Adjusting biaxial strain in the (001) plane to reach a target minimum direct gap for RbZn4As3 (P4/mmm)

Which biaxial strain in the (001) plane gives RbZn4As3 (P4/mmm) a minimum direct gap of 0.63 eV, within 0.02 eV? Each run is an HSE06 calculation in VASP. Structures were relaxed beforehand with PBEsol. Runs are limited to -0.5, 0, +0.5 and +1 %.

Run 1 at 0 % yields 0.66 eV.

Too high. One run does not show which way to go, so a second run is made at −0.5 %: 0.72 eV.

That went the wrong way. Trying +0.5 % instead gives 0.58 eV.

Result of the search: no suitable setting. The neighbouring settings 0 % and +0.5 % give results on either side of 0.63 eV, both outside the tolerance. 0 % comes closest, with 0.66 eV. On a straight line between the two results, 0.63 eV is reached at about +0.19 %.